Target: a density of 5.186 g/cm³, within 0.100 g/cm³, for one of 14 crystals that contain oxygen. Calculations are done one at a time with SevenNet-l3i5 in SevenNet.

Candidates with their known mean atomic mass:

| candidate | structure | mean atomic mass (u) |
|---|---|---|
| Ce2SiSnO8 | I-4m2 | 46 |
| CaFe2PbO6 | P4/mmm | 45 |
| LiTaO3 | Amm2 | 47 |
| ScInO3 | cubic perovskite | 42 |
| GaInAg2O4 | P2/m | 58 |
| YTaO4 | Cmmm | 56 |
| LaNbPb2O6 | P4/mmm | 74 |
| TiAlO3 | R3c | 25 |
| Na2TaSbO6 | R-3 | 44 |
| HfCu4SnO8 | P2/m | 49 |
| Ce2TiO6 | P-3m1 | 47 |
| AlGaPbO4 | Cc | 53 |
| KHf2FeO6 | Amm2 | 55 |
| TiO2 | I4_1/amd | 27 |

For crystals that contain oxygen, earlier results link a higher mean atomic mass with a higher density in most cases. Candidates are picked with this in mind.

1. The first calculation, for AlGaPbO4, gives 5.720 g/cm³.
2. Since the value is too high, a crystal with a lower mean atomic mass is chosen next. This is Ce2TiO6, with 47 u, and it gives 6.404 g/cm³.
3. Ce2TiO6 does not fit the trend and moves the value away from the target. The mean atomic mass cannot be the whole story. To bring the value down, TiO2 is chosen (mean atomic mass 27 u, lower). Result: 3.768 g/cm³.
4. Linear estimate: target at a mean atomic mass near 38 u. Of the remaining candidates, ScInO3 at 42 u comes closest. Result: 5.125 g/cm³.

Match found. The search ends with this crystal.